The search covers 14 crystals that contain bismuth and looks for a maximum zone-centre phonon frequency without LO shift of 488.8 cm⁻¹ ± 30.0 cm⁻¹. Each candidate gets its own r2SCAN+rVV10 calculation in the unnamed plane-wave code.

Earlier calculations supply the volumes per atom listed here for all candidates.

```
candidate    structure  volume per atom (Å³)
Bi3SbTe3Se3         Pm                31.414
Ca2TaBiO6       P4/mmm                14.690
NiCu2Bi        Heusler                14.872
Ba2TaBiO6          R-3                15.616
Ga3BiTe2Se4         Cm                27.599
Ba2Bi2Te5        P-3m1                38.910
PdBi2           I4/mmm                24.580
LaBiS2O         P4/nmm                22.706
Pb2Bi2Te5        P-3m1                35.218
CdBi2           I4/mmm                28.183
GeBi2Te4          R-3m                32.502
LaBiI2O2          P4mm                25.387
SnBiBr            P3m1                29.914
GeBi2Te4           R3m                32.623
```

For crystals that contain bismuth, earlier results link a larger volume per atom to a lower maximum zone-centre phonon frequency without LO shift in most cases. The search uses this to pick candidates.

We start with Pb2Bi2Te5. Its maximum zone-centre phonon frequency without LO shift comes out as 139.3 cm⁻¹.

The result stays under the target. The next candidate, PdBi2, has a smaller volume per atom (24.580 Å³) and gives 101.2 cm⁻¹.

The rule of thumb fails for PdBi2, whose result lies further from the target. Other factors than the volume per atom matter too. Since the value is too low, we choose Ca2TaBiO6, whose volume per atom is smaller at 14.690 Å³. Its result is 785.3 cm⁻¹.

That is too high, so the next candidate has a larger volume per atom: Ba2TaBiO6, at 15.616 Å³. It gives 784.0 cm⁻¹.

The value is too high. Next comes LaBiS2O, with a larger volume per atom of 22.706 Å³, and it gives 504.6 cm⁻¹.

This crystal meets the target of 488.8 cm⁻¹. The search ends after five runs.